**Candidate search for a given transverse speed of sound among crystals of space group C2/m**

Which of 13 crystals of space group C2/m has a transverse speed of sound of 1.7 km/s, within 0.1 km/s? The transverse speed of sound is calculated with PET-OMAD-S in UPET for one candidate at a time. Mean nearest-neighbour distance from earlier calculations, by candidate:

| candidate | mean nearest-neighbour distance (Å) |
|---|---|
| Ge8TeSe7 | 2.784 |
| Pb2SeS | 2.978 |
| TiTa2Al9 | 2.696 |
| Zr5HfN6 | 2.255 |
| Sn4Te2SeS | 2.970 |
| Zr4CuAg | 2.874 |
| Y2Sc2InN5 | 2.275 |
| ZrBe | 2.484 |
| Si | 2.337 |
| Y9ScIn2N12 | 2.366 |
| TaNb5C2N4 | 2.172 |
| NbAsP | 2.490 |
| Ge7C | 2.176 |

For crystals of space group C2/m, earlier results indicate that transverse speeds of sound mostly fall as mean nearest-neighbour distances rise. Candidates are chosen accordingly. Starting with TaNb5C2N4, the calculation gives 3.9 km/s. Above target. Zr4CuAg, whose mean nearest-neighbour distance is larger at 2.874 Å, gives 2.1 km/s. Too high. Next is Pb2SeS, with the larger mean nearest-neighbour distance of 2.978 Å, giving 1.7 km/s. This crystal satisfies the search for 1.7 km/s. Total: three runs.